Crystals of space group Cm with a prescribed estimated Vickers hardness

The question is which of 15 crystals of space group Cm has an estimated Vickers hardness of 15.42 GPa, within 0.30 GPa. The estimated Vickers hardness is calculated with PET-MAD-S 1.6 in UPET, one candidate at a time. The bulk modulus of each candidate, known from earlier calculations, is listed below.

\begin{tabular}{lr}
\hline
candidate & bulk modulus (GPa) \\
\hline
GaIn3P4 & 67.5 \\
Al3Ga2InP5N & 85.9 \\
Al2Ga3In3Sb8 & 45.6 \\
AlGaInAs3 & 62.7 \\
Al5In2Sb4AsP2 & 56.9 \\
In6AsN5 & 114.7 \\
Ge2Sn3C & 65.3 \\
GaIn2Sb2P & 50.7 \\
Al5InAs3P3 & 70.5 \\
Al4In2SbAs3P2 & 63.0 \\
Al2In4As3N3 & 92.5 \\
Al8As5P3 & 71.6 \\
Al4As3P & 70.4 \\
Al2PN & 134.9 \\
Al4Ga2AsN5 & 167.2 \\
\hline
\end{tabular}

For crystals of space group Cm, earlier results show that a higher bulk modulus mostly goes with a higher estimated Vickers hardness, and this guides the choice.

For Al2PN, the first candidate, the estimated Vickers hardness comes out as 11.14 GPa. This result is too low, so a crystal with a higher bulk modulus is taken next: Al4Ga2AsN5, with a bulk modulus of 167.2 GPa. It gives 15.23 GPa. With this value inside the tolerance, the search is complete after two runs.